Calculations with PBEsol in VASP, one candidate at a time, are to find which of 14 crystals that contain potassium has an effective hole mass of 0.28 mₑ within 0.05 mₑ.

The following table gives, for each candidate, the band gap obtained in earlier calculations.

| candidate | structure | band gap (eV) |
|---|---|---|
| KScTe2 | R-3m | 0.660 |
| KScTi2O6 | Amm2 | 2.401 |
| K2Hg3Sn2S8 | C2 | 1.271 |
| K5SnAs3 | P2_1/c | 0.589 |
| K3AuSi3Ge | Pmn2_1 | 0.758 |
| K2Ag2TeSe | P4mm | 0.505 |
| KSr2AsI2 | P-6m2 | 0.970 |
| CsKS3 | Cmc2_1 | 1.394 |
| K4I3Cl | Im-3m | 3.492 |
| K3NaI4 | Pm-3m | 3.490 |
| K2LaScTe4 | C2/m | 0.997 |
| K2VAgTe4 | Fddd | 0.559 |
| RbK5Cl6 | C2/m | 5.042 |
| K2Hg3Ge2S8 | C2 | 1.435 |

The choice is guided by earlier results for crystals that contain potassium, in which the effective hole mass is mostly larger where the band gap is larger.

1. The calculation for K2VAgTe4, taken first, yields 0.75 mₑ.
2. Since the result is too high, K2Ag2TeSe is taken next, with its smaller band gap of 0.505 eV. It gives 0.28 mₑ.

This crystal matches the target, and the search ends here.